Calculations at the PBEsol level in VASP 6.6.1 are used here to find at which share of Al replaced by B the mean nearest-neighbour distance of AlN (wurtzite) equals 1.59 Å, within 0.01 Å. For now, the runs are limited to the settings 0, 33.3, 66.7, 83.3 and 100 %.

The first run, at 0 %, gives 1.89 Å.
Starting from an end setting gave a result that is too high. The search therefore proceeds in the one direction left open, to 33.3 %, where the result is 1.69 Å.
Going further in the same direction, the run at 83.3 % gives 1.59 Å.
Here the result falls within the tolerance around the target 1.59 Å, and the search ends.